Here there are 15 crystals that contain sodium, and the goal is the one whose bulk modulus comes to 70.79 GPa, within 6.00 GPa. Each candidate is calculated separately with MACE-MPA-0, using MACE 0.3.16.

Each candidate's formation energy is already known from earlier calculations, and the table below lists them:

| candidate | structure | formation energy (eV/atom) |
|---|---|---|
| NaLiAg8Cl10 | P-1 | -0.80 |
| NaCu3SO | R3m | -0.55 |
| Na3AgGe2S6 | P1 | -0.68 |
| RbNaO2 | Pmmn | -1.11 |
| NaCu3O2 | R-3m | -0.73 |
| Na2TaNbO6 | P4/mmm | -2.68 |
| NaLuZr2O6 | Fm-3m | -2.91 |
| NaLiTa2S6 | Cmmm | -0.86 |
| NaLi3TiSe4 | P-43m | -1.22 |
| NaGaSi | P4/nmm | -0.04 |
| Na2SrSnO4 | P-6m2 | -1.87 |
| Na12In2CuAgO8 | Amm2 | -1.19 |
| CsNa2Sb | Heusler | -0.37 |
| NaLiTa2O6 | Cmmm | -2.79 |
| NaLi3Nb4N8 | R-3m | -0.85 |

Among earlier results for crystals that contain sodium, those with a higher formation energy mostly have a lower bulk modulus, so that is what guides the choice here.

Our first pick is Na2TaNbO6. It comes out at 182.62 GPa.

We're above the target, so we pick NaLiTa2S6, whose formation energy of -0.86 eV/atom is higher. That gives 71.24 GPa.

That settles it: this crystal is the one we were looking for.